Finding the strain along [111] under uniaxial stress at which C (diamond) reaches a target longitudinal speed of sound

At which strain along [111] under uniaxial stress does the longitudinal speed of sound of C (diamond) reach 18.288 km/s, within 0.030 km/s? Calculations with PBEsol in Quantum ESPRESSO 7.5 answer this. Calculations can be done at -2.4, -1.2, 0, +1.2 and +2.4 % and at no other setting.

A first calculation at 0 % yields 18.028 km/s. The value is too low. Since a single run does not show the direction, a second one follows at +2.4 % and gives 17.720 km/s. A straight line through the last two runs reaches the target at about -2.0 %. The nearest setting available is -2.4 %, which gives 18.301 km/s. This is within the tolerance, and the search ends.

For reference, the runs are listed below in the sequence in which they were performed.

```
strain (%)  longitudinal speed of sound (km/s)
0                                       18.028
2.4                                     17.720
-2.4                                    18.301
```